The question is at which pressure the density of Al2GaSb2As (Imm2) equals 4.63 g/cm³, to within 0.02 g/cm³. It is answered by r2SCAN calculations carried out in VASP. Runs are available only at the following settings: 0, 1.5, 3, 4.5 and 6 GPa.

First run: setting 0 GPa, result 4.52 g/cm³.
As pressure raises the density, a value that is too low indicates on which side to continue. The next run uses 3 GPa and yields 4.73 g/cm³.
Assuming a linear dependence between the last two runs gives 1.6 GPa. The closest setting available, 1.5 GPa, yields 4.63 g/cm³.
This value lies within the tolerance around the target of 4.63 g/cm³, so the search stops here.